**A crystal with a set minimum direct gap, sought among crystals of space group R3m that contain arsenic**

Among 11 crystals of space group R3m that contain arsenic, one with a minimum direct gap of 1.222 eV, within 0.050 eV, is to be found. Candidates are calculated one at a time with PBEsol in VASP.

The candidates and their formation energy, taken from earlier calculations:

| candidate | formation energy (eV/atom) |
|---|---|
| B4SbAs2P | 0.06 |
| AlGa4As5 | −0.34 |
| Al3In2SbAs4 | −0.26 |
| KLaAsCl | −1.49 |
| Al2AsP | −0.50 |
| Al4GaAs2P3 | −0.49 |
| RbLaAsCl | −1.48 |
| Al5B2Sb2As5 | −0.15 |
| Al3B2As2P3 | −0.18 |
| CsLaAsCl | −1.49 |
| Al4GaAs5 | −0.41 |

Earlier results for crystals of space group R3m that contain arsenic show that those with a higher formation energy mostly have a smaller minimum direct gap. This was used to guide the choice.

1. The first candidate is Al5B2Sb2As5, with a minimum direct gap of 0.795 eV.
2. Too low. Next comes Al2AsP, whose formation energy is lower (−0.50 eV/atom). Result: 2.123 eV.
3. The last two results, joined by a straight line, point to a formation energy of about −0.26 eV/atom. Nearest among those left is Al3In2SbAs4 (−0.26 eV/atom), which gives 0.285 eV.
4. A linear estimate from the last two results places the target near a formation energy of −0.38 eV/atom. The closest remaining candidate, Al4GaAs5 at −0.41 eV/atom, gives 1.219 eV.

With this, a crystal matching the target of 1.222 eV is identified. The search ends here.